Elastic constant C44 of Sc2InN3 (I4/mmm) as a function of strain along [001] under uniaxial stress

At which strain along [001] under uniaxial stress does the elastic constant C44 of Sc2InN3 (I4/mmm) reach 132.3 GPa, within 0.5 GPa? We answer this with calculations using PBEsol in Quantum ESPRESSO. Runs can be done at -2.4, -1.2, 0, +1.2 and +2.4 %, and at no other setting.

The first setting tried is +1.2 %, which gives 135.4 GPa.

The value is above the target. With only one run we cannot tell which way to move, so we try -1.2 %. The result is 140.2 GPa.

A linear estimate from the last two runs puts the target near +2.8 %. We use the closest available setting, +2.4 %. It gives 132.5 GPa.

The value is close enough to the target of 132.3 GPa, so no further run is needed.